The search covers 10 crystals of space group P4/mmm, with a target volume per atom of 11.278 Å³ and a tolerance of 0.300 Å³. Calculations are made with vdW-DF-cx in VASP, one candidate at a time.

The candidates are listed with their known mean atomic mass.

| candidate | mean atomic mass (u) |
|---|---|
| Hg2TeSe | 151.9 |
| CuMo | 79.7 |
| TiCu | 55.7 |
| TaNb2Ru3 | 111.7 |
| TaInGe2O6 | 53.7 |
| Zn2TeSe | 84.3 |
| TaInSn2O6 | 62.9 |
| TaInPb2O6 | 80.6 |
| Ga2Ru | 80.2 |
| AlGaCo2 | 53.6 |

The choice is guided by a trend seen in earlier results for crystals of space group P4/mmm: the mean atomic mass and the volume per atom mostly rise together. TaNb2Ru3 is calculated first, giving 15.587 Å³. Since the value is too high, TaInPb2O6 is calculated next for its lower mean atomic mass of 80.6 u. The result is 13.824 Å³. The result is too high. TaInSn2O6, whose mean atomic mass is lower at 62.9 u, follows and gives 13.672 Å³. This is too high, so a crystal with a lower mean atomic mass is taken next: AlGaCo2, with 53.6 u. It gives 11.403 Å³. The crystal sought is thus identified after four runs.